The goal is a density of 4.6 g/cm³, within 0.2 g/cm³. There are 11 crystals that contain iodine to choose from, and each is calculated with PBE+D3(BJ) in VASP 6.6.1 only when needed.

For every candidate, the mean atomic mass is already available:

| candidate | mean atomic mass (u) |
|---|---|
| NbSbI4Cl4 (Imm2) | 86.4 |
| MgHgI4 (P-4m2) | 122.1 |
| WAsI (P-6m2) | 128.6 |
| WMoP2I2 (P-6m2) | 99.3 |
| Mg2AsI (R3m) | 62.6 |
| Bi3SbI12 (R3) | 142.0 |
| SnPb3I8 (P2/m) | 146.3 |
| PbI2 (P6_3mc) | 153.7 |
| Sb4S4I3Br (Pm) | 89.7 |
| TaBiPI (P3m1) | 137.0 |
| Li2ICl (P4mm) | 44.1 |

Earlier results for crystals that contain iodine show that those with a higher mean atomic mass mostly have a higher density, and this guides the choice. First, Sb4S4I3Br is calculated, giving 5.3 g/cm³. The result is too high, so the search moves to a lower mean atomic mass. For NbSbI4Cl4, with 86.4 u, the value is 4.5 g/cm³. This crystal matches the target of 4.6 g/cm³ within the tolerance, so it is the one we were looking for.